# Looking through crystals of two elements for a crystal with a given transverse speed of sound

This search asks which of 15 crystals of two elements reaches a transverse speed of sound of 4.72 km/s, within 0.10 km/s. The transverse speed of sound is computed for a single candidate at each step, with PET-OMat-S in UPET.

Here are the candidates together with their known mean atomic mass.

| candidate | structure | mean atomic mass (u) |
|---|---|---|
| GePb | zinc blende | 139.91 |
| CoNi2 | P-3m1 | 58.77 |
| SnTe | rock salt | 123.16 |
| SiPb3 | P6_3mc | 162.42 |
| Si7Ge | Pm | 33.65 |
| FeIr3 | Cu3Au type | 158.13 |
| Si3Ge | R3m | 39.22 |
| CuSe | zinc blende | 71.26 |
| Mn2Pd | P-3m1 | 72.10 |
| Ru3Mo | Cu3Au type | 99.79 |
| Co4W | I4/m | 83.91 |
| CoAu4 | I4/m | 169.36 |
| NiSe | NiAs type | 68.83 |
| Mg2Pd | P6_222 | 51.68 |
| FeCo | CsCl type | 57.39 |

We let earlier results for crystals of two elements guide the choice. In those, the ones with a higher mean atomic mass mostly have a lower transverse speed of sound.

For CoAu4, the first candidate, we obtain 1.06 km/s. With the result below the target, the next choice is Si7Ge, which has a lower mean atomic mass of 33.65 u. Its result is 4.71 km/s. With this result within the tolerance, we have found our crystal after two runs in total.